We calculate the band gap of 12 crystals of two elements one by one with PBE+U in Quantum ESPRESSO 7.5 until one reaches 0.5 eV within 0.1 eV.

We already know the mean atomic mass of all candidates, as the following table shows.

| candidate | mean atomic mass (u) |
|---|---|
| ZnS (zinc blende) | 48.72 |
| ZnO (wurtzite) | 40.69 |
| ZnO (rock salt) | 40.69 |
| HgSe (zinc blende) | 139.78 |
| ZnO (zinc blende) | 40.69 |
| TiO2 (P6_222) | 26.62 |
| TiO2 (rutile) | 26.62 |
| TiO2 (P3_121) | 26.62 |
| CdSe (zinc blende) | 95.69 |
| BeS (zinc blende) | 20.54 |
| ZnSe (zinc blende) | 72.18 |
| TiO2 (I4_1/amd) | 26.62 |

Earlier results for crystals of two elements show that those with a higher mean atomic mass mostly have a smaller band gap, and this guides the choice.

We start with TiO2 (rutile), which gives 2.1 eV.

The last value lies above the target, so the next candidate needs a higher mean atomic mass. We choose ZnSe (72.18 u), which gives 1.2 eV.

A linear estimate from the last two results suggests a mean atomic mass of roughly 107.62 u. The closest remaining candidate is CdSe, with 95.69 u, whose calculation yielded 0.5 eV.

With this result the crystal matches 0.5 eV, and the search stops after three runs.